The aim here is to find the share of Zn replaced by Be at which ZnTe (zinc blende) has a density of 5.59 g/cm³ to within 0.02 g/cm³. We address this with SevenNet-0+D3(BJ) in SevenNet 0.13.0. Runs are available at 0, 25, 50, 75 and 100 % and at no other settings.

The first run, at 50 %, gives 5.53 g/cm³. This is too low, and a single run does not tell us which way to go, so we made a second run at 0 %. It gives 5.68 g/cm³.

From a straight line through the last pair of results, the target should be reached near 30 %. The nearest setting available to us is 25 %, and it yields 5.60 g/cm³. With 5.60 g/cm³ at 25 %, the target of 5.59 g/cm³ is met. The search took three runs.